Selecting among crystals of two elements by net spin moment per atom

This section identifies which of 9 crystals of two elements reaches a net spin moment per atom of 1.079 μB to within 0.080 μB. Each candidate is calculated in turn with BLYP in SIESTA. The calculations start from structures previously relaxed with PBE.

Earlier calculations provide the density of states near the Fermi level of each candidate, listed as follows.

| candidate | DOS within 0.2 eV of the Fermi level (states/eV per atom) |
|---|---|
| FeB (Pnma) | 0.81 |
| Fe4Ni (R-3m) | 0.99 |
| GaRu3 (P6_3/mmc) | 1.41 |
| FeAg3 (Fm-3m) | 0.78 |
| Fe4Co (R-3m) | 0.51 |
| Fe3Ge (Cu3Au type) | 0.75 |
| CrSe (NiAs type) | 0.54 |
| Fe4Co (I4/m) | 0.52 |
| Ni3Cu (Cmmm) | 1.28 |

Among crystals of two elements, a higher density of states near the Fermi level mostly goes with a smaller net spin moment per atom, according to earlier results. The search uses this trend.

1. As the first candidate, FeB has a net spin moment per atom of 0.612 μB.
2. Being below the target, the result calls for a lower density of states near the Fermi level. The next candidate, CrSe at 0.54 states/eV per atom, gives 1.921 μB.
3. From the last two results, a linear estimate suggests a density of states near the Fermi level of about 0.71 states/eV per atom. Among the remaining crystals, Fe3Ge (0.75 states/eV per atom) is closest, and its value is 1.625 μB.
4. This is above the target, so a crystal with a higher density of states near the Fermi level is next: FeAg3, with 0.78 states/eV per atom. It gives 0.745 μB.

The search ended without a match. The results so far and the rule that guided the search place the wanted crystal at a density of states near the Fermi level between 0.75 states/eV per atom and 0.78 states/eV per atom, but none of the untried candidates falls in that range. The closest value came from FeAg3, at 0.745 μB.